Goal: find among 9 crystals of three elements a crystal whose formation energy is -0.4266 eV/atom, within 0.1000 eV/atom. Each candidate was calculated separately with PBEsol in CP2K.

For each candidate, the mean atomic mass was known beforehand:

\begin{tabular}{lrr}
\hline
candidate & structure & mean atomic mass (u) \\
\hline
TaAlO4 & Cmc2\_1 & 45.32 \\
Ta2NbN3 & P3 & 82.80 \\
Mg3ZnO4 & Pm-3m & 25.29 \\
Sc2Si2O7 & C2/m & 23.46 \\
ZrSiO4 & Cmmm & 30.55 \\
NaNbO3 & Cmcm & 32.78 \\
CuAuSn2 & P3m1 & 124.48 \\
Ta2Nb3N5 & R-3m & 71.07 \\
InAgSe2 & I-42d & 95.16 \\
\hline
\end{tabular}

Among crystals of three elements, a higher mean atomic mass had mostly gone with a higher formation energy in earlier results, and we chose candidates accordingly. First calculated was TaAlO4, with a formation energy of -2.7928 eV/atom. This was too low, so a crystal with a higher mean atomic mass came next: CuAuSn2, whose mean atomic mass is 124.48 u. It gave -0.0997 eV/atom. Since the result was too high, we chose InAgSe2, with a lower mean atomic mass (95.16 u). Its result was -0.3571 eV/atom. So this was the crystal in question, found after three runs.